### A prescribed mean nearest-neighbour distance for Ba2ZrTiO6 (P4mm) and the biaxial strain in the (001) plane required to reach it

The biaxial strain in the (001) plane at which the mean nearest-neighbour distance of Ba2ZrTiO6 (P4mm) attains 2.1520 Å, to within 0.0030 Å, is to be determined. For this purpose, calculations are carried out with PBE using VASP. The settings open to calculation are restricted to -3.6, -2.4, -1.2 and 0 %.

The first run, at 0 %, gives 2.1962 Å. Because the current result is too high and stretching a crystal usually moves its atoms apart, the search proceeds to −1.2 %. The value found there is 2.1774 Å. From a straight line through the two most recent results, the target is expected at about −2.8 %. At −2.4 %, the closest setting available, 2.1524 Å is obtained. Since this falls within the tolerance, the search is complete, three runs having been made.